The aim is to find the pressure at which the mean nearest-neighbour distance of NbAl6W (P4/mmm) reaches 2.65 Å, within 0.01 Å. This is determined by calculations with PBEsol in the unnamed plane-wave code. The set of admissible settings is restricted to 0, 4, 8, 12 and 16 GPa.

The search begins at 0 GPa, where the result is 2.70 Å. With the value too high, the relation that pressure usually brings the atoms closer together determines the side on which to continue. The run at 4 GPa returns 2.67 Å. The straight line through the two latest results crosses the target at about 6.7 GPa. Accordingly, the next run is made at 8 GPa, the closest available setting. It gives 2.65 Å. This is sufficiently close to 2.65 Å, and the search concludes at this point.